Using LDA in VASP 6.6.1, we calculated the density of one candidate at a time, looking among 15 crystals that contain nitrogen for a value of 2.707 g/cm³ within 0.300 g/cm³. We already had the mean atomic mass for all candidates, as shown in the table.

```
candidate      structure  mean atomic mass (u)
TaNbCN              Pmm2                    75
WMo3N4              Imm2                    66
Cs2Zn3TeN2        P6/mmm                    77
Mg4Si3GeN8            P1                    23
Nb4WCN4             P3m1                    62
TiAl3N4            P-43m                    23
Y2ScAlGaIn3N8         Cm                    48
Ti2VC2N             I4mm                    31
MgCN2               R-3m                    16
Sc5GaN6            P-3m1                    32
Zr2CN               Pmmn                    52
Sc2BN3             P-3m1                    24
AlGa3SbN3           P3m1                    50
ZrNb2CN2            P3m1                    53
LaHfN2              R-3m                    86
```

Earlier data on crystals that contain nitrogen showed a higher mean atomic mass mostly paired with a higher density. The next candidate was chosen with this in mind.

The first candidate was AlGa3SbN3, whose density came out as 5.712 g/cm³.

The last value exceeded the target, so Ti2VC2N, with its lower mean atomic mass of 31 u, was calculated next, giving 5.604 g/cm³.

Being too high, the result led to the choice of MgCN2, a crystal with a lower mean atomic mass of 16 u, which yielded 2.558 g/cm³.

This crystal met the target within the tolerance, and the search ended after three runs.